**Finding the strain along [11-20] under uniaxial stress that gives SiGe9 (R3m) the wanted density**

This search concerns SiGe9 (R3m). We want the strain along [11-20] under uniaxial stress at which its density is 5.097 g/cm³, within 0.006 g/cm³. All runs use Tersoff in LAMMPS 22 Jul 2025. You can run the calculation at -2, -1, 0, +1 and +2 %, but at no other setting.

Run 1 is at 0 %. We get 5.066 g/cm³. With -1 % we get 5.097 g/cm³. We chose this setting because the last value was too low and stretching a crystal usually lowers its density. The result is within the tolerance. The search is done.